Here we look for the strain along [0001] under uniaxial stress at which the maximum zone-centre phonon frequency without LO shift of Sc (hcp) equals 246.3 cm⁻¹, within 2.0 cm⁻¹, based on PBEsol calculations in the unnamed code. Runs are available only at the following settings: -4.5, -3, -1.5 and 0 %.

The first run, at 0 %, gives 234.7 cm⁻¹. Since the first value, taken at one end of the available settings, was too low, the remaining candidates all lie on a single side. Next comes −3 %, and it gives 259.8 cm⁻¹. A linear estimate from the last two runs points to about −1.4 %. The run is made at −1.5 %, the nearest available setting, and yields 247.7 cm⁻¹. This result is close enough to the target of 246.3 cm⁻¹, and the search stops after three runs.